For Lu2Ge2O5 (P-3m1), which pressure gives an effective hole mass of 1.57 mₑ? A result within 0.01 mₑ counts. We find out with r2SCAN in the unnamed code. Only a fixed set of settings can be run: 0, 1.5, 3, 4.5 and 6 GPa.

We start at 3 GPa. The result is 1.50 mₑ. Too low. We do not yet know which way the setting should move. A second run at 1.5 GPa gives 1.53 mₑ.

The linear estimate from the last two runs is about -0.5 GPa. The nearest setting is 0 GPa. There we get 1.57 mₑ. That is within the tolerance, so the search stops here.